**Screening crystals that contain magnesium by band gap**

Which of 14 crystals that contain magnesium has a band gap of 1.5 eV, within 0.2 eV? The band gap is calculated with TM in VASP 6.6.1, one candidate at a time.

Before starting, look at the formation energy of the candidates, which earlier calculations provide:

```
candidate              formation energy (eV/atom)
MgZrInIr (F-43m)                            −0.51
MgAuP (P4/nmm)                              −0.22
MgHgSe2 (P-4m2)                             −0.67
Mg7Pd3 (Im-3m)                              −0.29
MgTiGaIr (F-43m)                            −0.58
La2MgHfO6 (R-3)                             −3.49
MgWO4 (P2/c)                                −2.48
La2MgGeO6 (R-3)                             −3.03
MgV2ZnO6 (Amm2)                             −2.29
MgZrAlIr (F-43m)                            −0.62
MgHgPb2As4 (I-4)                             0.07
Mg2GaAgTe4 (I-42m)                          −0.49
MgZrTlIr (F-43m)                            −0.28
MgAuSb (half-Heusler)                       −0.35
```

Earlier results for crystals that contain magnesium show that those with a higher formation energy mostly have a smaller band gap, and this guides the choice.

Starting with MgWO4, the result is 3.3 eV.

Too high. A higher formation energy is needed, so MgHgSe2 (−0.67 eV/atom) is next, giving 0.6 eV.

The result is too low, so the search moves to a lower formation energy. For MgV2ZnO6, with −2.29 eV/atom, the value is 1.5 eV.

Here the search ends, since this is the crystal we wanted.